Adjustment of share of Ge replaced by Si to reach a prescribed mean nearest-neighbour distance for Pt3Ge2 (Cmcm)

The share of Ge replaced by Si at which the mean nearest-neighbour distance of Pt3Ge2 (Cmcm) reaches 2.5016 Å within 0.0004 Å is sought. It is determined by MACE-MPA-0 calculations with MACE. Only 0, 25, 50, 75 and 100 % are supported as settings for new runs.

Starting at 25 %, the result is 2.5632 Å. Since the result is too high and one run does not show the direction, 75 % is tried next. The result is 2.5005 Å. As the target is bracketed by 25 % and 75 %, the intermediate setting 50 % is taken. It gives 2.5015 Å. This is within the tolerance, and the search ends.